At which biaxial strain in the (001) plane does the volume per atom of SiPbO3 (cubic perovskite) reach 10.01 Å³, within 0.02 Å³? Calculations with r2SCAN in the unnamed plane-wave code answer this. Only the settings -4.5, -3, -1.5 and 0 % are available for a run, and the search stays within them.

Starting at 0 %, we find 10.21 Å³.

At this point the value is too high. The next run uses −3 %, because stretching a crystal usually gives it more volume, and it gives 10.00 Å³.

With this value inside the tolerance, no further run is needed.

The runs suggest, by interpolation, that exactly 10.01 Å³ lies at about −2.86 %.